To find which of 12 titanium vacancies has a defect formation energy of 3.04 eV within 0.10 eV, we run PET-OMat-S calculations in UPET, one candidate at a time.

For reference, the following table lists the outward shift of the neighbours of each candidate, taken from earlier calculations.

| candidate | crystal structure | defect | mean outward shift of neighbours (Å) |
|---|---|---|---|
| Ti5Sn3 | P6_3/mcm | Ti vacancy (15-fold site), cell of 31 atoms | 0.01 |
| TiNbCo4 | F-43m | Ti vacancy, cell of 23 atoms | -0.04 |
| ZrHfTiN3 | P3m1 | Ti vacancy, cell of 23 atoms | 0.09 |
| Ti4In2CN | P-3m1 | Ti vacancy (next to 3 C), cell of 31 atoms | 0.08 |
| La2Ti2O7 | Fd-3m | Ti vacancy, cell of 43 atoms | 0.32 |
| ZrTiN2 | R-3m | Ti vacancy, cell of 27 atoms | 0.12 |
| TiMoN2 | P-6m2 | Ti vacancy, cell of 35 atoms | 0.08 |
| TiTaCN | R3m | Ti vacancy, cell of 27 atoms | 0.06 |
| TiNb3N4 | P-6m2 | Ti vacancy, cell of 31 atoms | 0.11 |
| Ti2SiGe | Pmmm | Ti vacancy (site 1 of 2), −1.2% biaxial strain in the (100) plane, cell of 31 atoms | -0.05 |
| ZrTi3Si3Ge | Pm | Ti vacancy (site 1 of 3), cell of 31 atoms | -0.06 |
| HfTiN2 | P4/mmm | Ti vacancy, cell of 31 atoms | 0.10 |

Among titanium vacancies, earlier results indicate that the outward shift of the neighbours and the defect formation energy tend to rise together. This is used to guide the choice.

1. We begin with the Ti vacancy in HfTiN2, whose defect formation energy comes out as 2.36 eV.
2. The value falls short, so we move to the Ti vacancy in ZrTiN2, with a larger outward shift of the neighbours of 0.12 Å, and obtain 3.06 eV.

That settles it: this is the crystal the search set out to find.